Here we search among 13 films with (001) faces that contain oxygen for a crystal with an ionisation energy of 8.15 eV, give or take 0.10 eV. Each candidate is calculated separately with LDA in Quantum ESPRESSO.

The table below lists the mean nearest-neighbour distance of all candidates, taken from calculations done earlier.

| candidate | crystal structure | film | mean nearest-neighbour distance (Å) |
|---|---|---|---|
| LaTaO4(001) | P2_1/c | 11.4 Å | 1.98 |
| MgCdO2(001) | – | 8 Å, Cd at the surface | 2.09 |
| ZrSO(001) | P2_13 | 8.5 Å | 2.14 |
| ZrO2(001) | P2_1/c | 7.8 Å | 1.99 |
| TaNO(001) | P2_1/c | 7.6 Å | 1.94 |
| AgTcO4(001) | I4_1/a | 11.1 Å | 1.84 |
| TiO2(001) | P4_2/mnm | 4.4 Å | 1.85 |
| Ti3S2O4(001) | – | 9 Å, S at the surface | 1.91 |
| MgO(001) | rock salt | 8.3 Å | 2.07 |
| AlGaO3(001) | C2/m | 11.0 Å | 1.83 |
| Ti3O5(001) | Cmcm | 4.9 Å | 1.84 |
| Al2O3(001) | C2/m | 10.9 Å | 1.75 |
| SiO2(001) | P4_12_12 | 8.6 Å | 1.58 |

A helpful pattern comes from earlier results for films with (001) faces that contain oxygen: when the mean nearest-neighbour distance is larger, the ionisation energy is mostly lower. We use this to decide where to look.

We begin with MgO(001), whose ionisation energy comes out as 5.53 eV. This is too low, so we next try a crystal with a smaller mean nearest-neighbour distance: Al2O3(001), whose mean nearest-neighbour distance is 1.75 Å. It gives 6.90 eV. To bring the value up toward the target, we pick a crystal with a smaller mean nearest-neighbour distance, namely SiO2(001) with 1.58 Å. It yields 8.18 eV. So this is the crystal we were looking for, with a result close enough to 8.15 eV. The search took three runs.